Goal: a mean nearest-neighbour distance of 2.086 Å (within 0.001 Å) for GaBP2 (P3m1), reached by changing the biaxial strain in the (0001) plane. Calculations were done with PBE+D3(BJ) in GPAW. The possible settings were -1.6, -0.8, 0, +0.8 and +1.6 %, and runs were restricted to these.

Starting at 0 %, we obtained 2.079 Å. Because stretching a crystal usually moves its atoms apart and the last result was too low, the next setting followed directly: +0.8 %. Its run gave 2.085 Å. This was within the tolerance, so the search ended after two runs.